## The minimum direct gap as a criterion for choosing among crystals of space group R32

We seek, among 11 crystals of space group R32, a crystal whose minimum direct gap is 3.5 eV, to within 0.1 eV. Candidates are calculated one after another with LDA in GPAW. A separate relaxation with r2SCAN supplied the crystal structures. The mean atomic mass of every candidate is already known. The table lists it.

| candidate | mean atomic mass (u) |
|---|---|
| ScInO3 | 41.55 |
| BaAl2B2O7 | 27.08 |
| SrAl2B2O7 | 22.93 |
| SiO2 | 20.03 |
| SrHfAl2O6 | 41.61 |
| CaHfAl2O6 | 36.85 |
| BaZrAl2O6 | 37.85 |
| ZrAl2PbO6 | 44.84 |
| ZrIn2PbO6 | 62.41 |
| SrAl2SnO6 | 35.63 |
| Al2PbB2O7 | 32.90 |

Among crystals of space group R32, a higher mean atomic mass has in earlier results mostly gone together with a smaller minimum direct gap. The search draws on this tendency.

The first candidate is SrAl2SnO6. Its minimum direct gap comes out as 0.7 eV. The result falls short of the target. We therefore turn to SiO2, whose mean atomic mass of 20.03 u is lower. Its value is 6.5 eV. The straight line through the previous two results points to a mean atomic mass of about 28.10 u. The nearest candidate left is BaAl2B2O7, whose mean atomic mass is 27.08 u. The result is 4.6 eV. A linear estimate gives a mean atomic mass of about 31.16 u for the target. Of the candidates left, Al2PbB2O7 lies closest, at 32.90 u. It gives 4.5 eV. After four runs, the search has not found the wanted crystal. The results and the guiding rule place its mean atomic mass between 32.90 u and 35.63 u, with 3.5 eV as the aim. No untried candidate falls in this interval. The nearest value came from Al2PbB2O7, with 4.5 eV.